**Which of the films that contain silicon has the wanted work function**

To find which of 9 films that contain silicon comes within 0.010 eV of a work function of 4.493 eV, I ran PBEsol in GPAW for one candidate at a time.

Below is the mean nearest-neighbour distance of each candidate, taken from earlier calculations.

| candidate | crystal structure | film | mean nearest-neighbour distance (Å) |
|---|---|---|---|
| Ti2VSi3(010) | Amm2 | 5.6 Å | 2.5114 |
| Si2GeC(100) | P-4m2 | 8.7 Å | 2.0527 |
| NbWSi3Ge(010) | Amm2 | 6.9 Å | 2.5755 |
| CoMoSi(110) | half-Heusler | 3.9 Å | 2.2505 |
| WSi2(0001) | P6_222 | 4.4 Å | 2.5301 |
| Si2Ge3C(11-20) | P3m1 | 7.4 Å | 2.1483 |
| NiRuSi4(101) | P4/mmm | 9.5 Å | 2.3329 |
| MoSi2(001) | I4/mmm | 7.8 Å | 2.5268 |
| VW2Si6(010) | Immm | 15.6 Å | 2.5409 |

Earlier results for films that contain silicon point to a rule that holds for most of them: a larger mean nearest-neighbour distance goes with a smaller work function. The candidates were picked on that basis.

For NbWSi3Ge(010), the first candidate, the result is 4.310 eV. Too low. I moved to a smaller mean nearest-neighbour distance with Ti2VSi3(010) (2.5114 Å), which gives 4.581 eV. A linear estimate through the last two results puts the mean nearest-neighbour distance at about 2.5322 Å. The nearest remaining crystal, WSi2(0001) at 2.5301 Å, gives 4.492 eV. So this crystal is the one that was wanted, and no further candidates need to be checked.